For MnCoNi6 (P4/mmm), the aim is a mean nearest-neighbour distance of 2.4242 Å, within 0.0010 Å. The biaxial strain in the (001) plane is varied, and each setting is calculated with PBEsol in VASP 6.6.1. The accessible settings are limited to -1.6, -0.8, 0, +0.8 and +1.6 %.

The first setting tried is −0.8 %. It gives 2.4443 Å.

The value so far is too high. It is known that stretching a crystal usually moves its atoms apart. The next run therefore uses −1.6 %, which gives 2.4246 Å.

This lies within the tolerance of the target, and the search ends.